# Finding the pressure that gives BaScIr6Si4 (P6/mmm) a chosen lattice parameter a

PBEsol calculations in VASP 6.6.1 are used to find the pressure at which the lattice parameter a of BaScIr6Si4 (P6/mmm) equals 5.535 Å to within 0.006 Å. Runs are available at 0, 3, 6 and 12 GPa and at no other settings.

We begin at 0 GPa and obtain 5.583 Å.

The value obtained so far is too high. Since pressure usually shortens the lattice parameters, the next run uses 6 GPa, which gives 5.523 Å.

Between 0 GPa and 6 GPa the result crosses the target, so the next run is at 3 GPa. It gives 5.552 Å.

No setting reaches the target of 5.535 Å. It lies between the results for the neighbouring settings 3 GPa and 6 GPa, but neither is within the tolerance. The closest is 6 GPa, with 5.523 Å. A straight line between the two results would reach the target at about 4.8 GPa.

Each of the runs above appears in the table below, in the order it was made.

```
pressure (GPa)  a (Å)
0               5.583
6               5.523
3               5.552
```